Using GPAW at the PBEsol level, we searched for the biaxial strain in the (001) plane giving CaIn2Si2 (P4mm) a mean nearest-neighbour distance of 2.790 Å, within 0.001 Å. The settings open to us are limited to 0, +1, +2 and +3 %.

We started at 0 %, which gives 2.774 Å. Because stretching a crystal usually moves its atoms apart, a result that is too low calls for a move towards +2 %. That run gives 2.785 Å. Drawing a straight line through the last two results suggests about +2.9 %. The nearest setting we can use is +3 %, giving 2.790 Å. Close enough to 2.790 Å, so the search is complete.